Target: a density of 9.236 g/cm³ for LuYZrTa (Pmm2), within 0.040 g/cm³. The setting varied is pressure, and each run uses r2SCAN in VASP. Runs can be performed only at 0, 2, 4 and 8 GPa.

A first run at 0 GPa yields 9.022 g/cm³. So far the value is too low. It is known that pressure raises the density. Accordingly, 4 GPa is tried next and gives 9.467 g/cm³. From the last two runs, a linear estimate places the target at roughly 1.9 GPa. The run at 2 GPa, the nearest setting, yields 9.248 g/cm³. That is close enough to 9.236 g/cm³, and the search finishes here.